It is to be determined which of 12 crystals that contain hafnium reaches a maximum zone-centre phonon frequency without LO shift of 746 cm⁻¹, with a tolerance of 20 cm⁻¹. The calculations are run one candidate at a time in UPET, with PET-OMat-S.

The mean atomic mass is already known for each candidate and is listed below.

```
candidate     structure  mean atomic mass (u)
HfTa2CrW2          C2/m                   160
HfCd2       cubic Laves                   134
Hf2TiTaSi4         Pmmm                    87
HfTiO4             C2/m                    48
ZrHfTa2Si4           Pm                    93
Hf2Pd            I4/mmm                   154
Zr2HfCN2           P3m1                    67
HfTaCo4Si4         Cmmm                    71
HfMo2Si2N5          R3m                    50
Hf2AlCu          P4/mmm                   112
HfSi2GeO8          P3m1                    36
HfSiGe             C2/c                    93
```

The candidates were chosen with the help of a trend seen in earlier results for crystals that contain hafnium: where the mean atomic mass is higher, the maximum zone-centre phonon frequency without LO shift is mostly lower.

1. A first calculation for HfSiGe yields 320 cm⁻¹.
2. With the result below the target, HfSi2GeO8 is calculated next, as its mean atomic mass of 36 u is lower. This yields 1183 cm⁻¹.
3. Fitting a straight line to the last two results gives a mean atomic mass of about 65 u. So Zr2HfCN2 is next, at 67 u. Its result is 580 cm⁻¹.
4. The linear estimate from the last two results is a mean atomic mass of about 58 u. The remaining candidate nearest to that is HfMo2Si2N5, at 50 u, and it gave 737 cm⁻¹.

With this, the sought crystal is found, and no further candidates were calculated.